Calculations with PET-OMat-S in UPET 0.3.1 were run one candidate at a time to find which of 11 crystals that contain lanthanum gives a shear modulus of 72.2 GPa within 2.0 GPa. The mean nearest-neighbour distance of each candidate was already known from earlier calculations and is listed below.

| candidate | structure | mean nearest-neighbour distance (Å) |
|---|---|---|
| LaInRh2Bi | I4mm | 2.81 |
| La4C2N5 | C2/m | 1.92 |
| LaMn4Ga8 | I4/mmm | 2.67 |
| RbKLa2Te4 | C2/m | 3.35 |
| CsLaCl4 | R-3m | 2.97 |
| LaNi2Cu3 | Cmmm | 2.55 |
| LaMg2Pd9 | R-3m | 2.76 |
| LaFe2BiO6 | R-3 | 2.07 |
| LaRu3Sn2 | P6/mmm | 2.80 |
| La2AgAuSb4 | P-4m2 | 3.06 |
| La3AlGe | Pm-3m | 3.10 |

Earlier results for crystals that contain lanthanum showed that those with a larger mean nearest-neighbour distance mostly had a lower shear modulus. This trend was used to choose the next candidate.

A first calculation for CsLaCl4 returned 9.0 GPa.

Since the value fell short of the target, La4C2N5 was chosen for its smaller mean nearest-neighbour distance of 1.92 Å. The result was 71.5 GPa.

This crystal fulfilled the target, 72.2 GPa, and the search ended after two runs.